Suppose we need the volume per atom of WSnO5 (Pmn2_1) to be 14.60 Å³, to within 0.02 Å³. At which strain along [100] under uniaxial stress does that happen? Calculations with PBE in VASP can tell us. Before you choose, check which settings are available. The calculations exist only for -3, -1.5, 0, +1.5 and +3 %.

As a first run, we take 0 %. This gives 14.50 Å³. So far the value is too low. Since stretching a crystal usually gives it more volume, the next setting should lie on the side this points to, so we try +3 %. It gives 14.65 Å³.

From the last two runs, a linear estimate puts the target at roughly +2.0 %. We take +1.5 %, the nearest available setting, and obtain 14.57 Å³. Neighbouring settings +1.5 % and +3 % bracket the target of 14.60 Å³, yet neither comes within the tolerance, so no setting works here. Of the two, +1.5 % comes closest, giving 14.57 Å³. Drawing a straight line between the two results, we would reach the target at about +2.1 %.